# Searching over strain along [001] under uniaxial stress for a target minimum direct gap in Si7Ge (Pm)

Our question: at what strain along [001] under uniaxial stress does the minimum direct gap of Si7Ge (Pm) reach 1.58 eV, within 0.01 eV? We answer it with B3PW91 calculations in PySCF. Before these calculations, each structure was relaxed with r2SCAN. The answer must come from the settings we can actually run. Those are -2.4, -1.2, 0, +1.2 and +2.4 %, and only those.

We begin with a run at 0 %. It returns 1.55 eV. We are too low, and one point says nothing about the slope. Next we run at +1.2 %, and get 1.60 eV. Neither 0 % nor +1.2 % works. They are neighbouring settings, and the target of 1.58 eV lies between their results, but outside the tolerance of each. The best we can offer is +1.2 %, with 1.60 eV. A straight line between the two points crosses the target at about +0.7 %.